Among 14 films that contain aluminium, one with an electron affinity of 3.05 eV within 0.04 eV is sought. The calculations use HSE06@PBE in GPAW, one candidate at a time. All structures come from an earlier relaxation with PBEsol.

Each candidate's band gap, taken from earlier calculations, appears in the following table.

| candidate | crystal structure | film | band gap (eV) |
|---|---|---|---|
| AlGaInP3(010) | Imm2 | 5.9 Å | 1.03 |
| Al2Si2O7(001) | C2/c | 8.8 Å | 6.58 |
| AlIn2Sb3(11-20) | P3m1 | 9.1 Å | 1.26 |
| AlGaInN3(001) | P2_1 | 9.8 Å | 2.79 |
| AlBN2(010) | Cm | 4.0 Å | 2.47 |
| Al2O3(11-20) | R3m | 7.6 Å | 4.97 |
| AlIn2SbP2(100) | Imm2 | 10.5 Å | 1.28 |
| Y3Al3S2O7(11-20) | – | 8 Å, S at the surface | 4.44 |
| Al5InAs3P3(010) | Cm | 17.9 Å | 1.58 |
| Al3InAs4(010) | Cm | 4.1 Å | 2.45 |
| AlP(10-10) | wurtzite | 10.0 Å | 2.59 |
| GaAlP2(11-20) | P3m1 | 7.7 Å | 2.51 |
| AlGa2Sb3(110) | C222_1 | 11.6 Å | 0.86 |
| InAlN2(100) | Pmn2_1 | 9.9 Å | 2.42 |

For films that contain aluminium, earlier results indicate that electron affinity mostly falls where band gap is larger. The search uses this to pick candidates. Starting with InAlN2(100), the calculation gives 3.94 eV. Since the result is above the target, Y3Al3S2O7(11-20) is chosen next for its larger band gap of 4.44 eV. Its result is 3.79 eV. Too high. Next is Al2Si2O7(001), whose band gap of 6.58 eV is larger, with a result of 1.72 eV. From the last two results, a straight line points to a band gap of about 5.21 eV. Closest to that is Al2O3(11-20), with 4.97 eV, which gives 3.07 eV. That matches 3.05 eV closely enough, so the search stops after four runs.